## Target mean nearest-neighbour distance for BP (zinc blende): search over strain along [111] under uniaxial stress

For BP (zinc blende), the strain along [111] under uniaxial stress giving a mean nearest-neighbour distance of 1.984 Å within 0.001 Å is located by calculations with GFN1-xTB in tblite 0.8.0. Runs can be performed at -2.4, -1.2, 0, +1.2 and +2.4 %, and at no other setting.

The first run, at 0 %, gives 1.981 Å.

It is known that stretching a crystal usually moves its atoms apart. As the value was too low, the search moved to +2.4 %, and the result was 1.986 Å.

The linear estimate from the last two runs is about +1.4 %. The run is made at +1.2 %, the nearest available setting, and gives 1.983 Å.

This lies within the tolerance of the target value, and the search ends here.